### Searching films with (10-10) faces that contain selenium for a crystal of given electron affinity

Goal: find, among 10 films with (10-10) faces that contain selenium, one with an electron affinity of 4.223 eV (±0.040 eV). Each candidate is calculated in turn with HSE06@PBE in GPAW 26.7.0. Relaxation was done separately, with PBE. Each candidate's band gap, from earlier calculations:

| candidate | crystal structure | film | band gap (eV) |
|---|---|---|---|
| Zn2SeS(10-10) | P6_3mc | 10.3 Å | 2.576 |
| MgCdSe2(10-10) | P6_3mc | 11.2 Å | 1.994 |
| Zn4SeS3(10-10) | – | 13 Å, Se at the surface | 2.722 |
| CdSe(10-10) | wurtzite | 3.8 Å | 2.472 |
| MgZnSe2(10-10) | P6_3mc | 7.2 Å | 2.749 |
| Mg2Zn3SnSe3S3(10-10) | P31m | 6.0 Å | 1.924 |
| Mg6Te2SeS3(10-10) | P31m | 19.2 Å | 3.143 |
| Zn3SeS2(10-10) | – | 10 Å, Se at the surface | 2.757 |
| Mg3Te2Se(10-10) | – | 12 Å, Se at the surface | 3.127 |
| HgSe(10-10) | P3_221 | 4.9 Å | 1.599 |

Earlier results for films with (10-10) faces that contain selenium show that a larger band gap mostly goes with a smaller electron affinity, which guides the choice here.

I started with Mg6Te2SeS3(10-10). Its electron affinity comes out as 3.254 eV.

Fell short. Next, Mg2Zn3SnSe3S3(10-10), whose band gap is smaller at 1.924 eV, gives 3.409 eV.

As the value fell short of the target, HgSe(10-10), whose band gap is smaller at 1.599 eV, was calculated next and gave 4.241 eV.

It matches 4.223 eV, which ends the search after three runs.